# Solution sheet: bulk modulus of crystals that contain oxygen

We look for a crystal with a bulk modulus of 202 GPa, allowing 7 GPa. There are 13 candidates, all crystals that contain oxygen. The calculations use PBE in VASP, one candidate at a time.

Earlier calculations give the formation energy of each candidate. The table lists them.

| candidate | structure | formation energy (eV/atom) |
|---|---|---|
| Mg4HfSiO8 | C2/m | -2.8321 |
| TaSi2BiO8 | I-4m2 | -2.3601 |
| Bi4PClO4 | C2/m | -0.9204 |
| BaNbAsO6 | P312 | -2.2914 |
| VGaO4 | Cmmm | -1.9945 |
| Na2BiSbO4 | C2 | -1.4504 |
| TaCuO3 | Cmcm | -1.9723 |
| LiInO2 | P-6m2 | -1.6749 |
| K6IBrO2 | P4/mmm | -1.3281 |
| CaTa2O6 | Fm-3m | -2.9357 |
| Ba2ZnSeO6 | Fm-3m | -1.6981 |
| SiO2 | Pna2_1 | -2.8114 |
| InCu7O4 | C2/m | -0.4331 |

For crystals that contain oxygen, those with a higher formation energy mostly have a lower bulk modulus. This guides the choice.

We begin with InCu7O4 and get 80 GPa. Below the target. The next candidate, VGaO4, has a lower formation energy of -1.9945 eV/atom. It gives 176 GPa. Draw a straight line through the last two results. It meets the target at a formation energy of about -2.4174 eV/atom. So we try TaSi2BiO8, whose formation energy is -2.3601 eV/atom. It gives 186 GPa. The result is below the target. We pick a crystal with a lower formation energy. This is SiO2, at -2.8114 eV/atom. It gives 19 GPa. The result for SiO2 moved away from the target. This goes against the rule of thumb. So the formation energy is not all that counts. The search goes on. Since the value lies below the target, CaTa2O6 is chosen for its lower formation energy of -2.9357 eV/atom. It yields 202 GPa. This is the crystal we were looking for.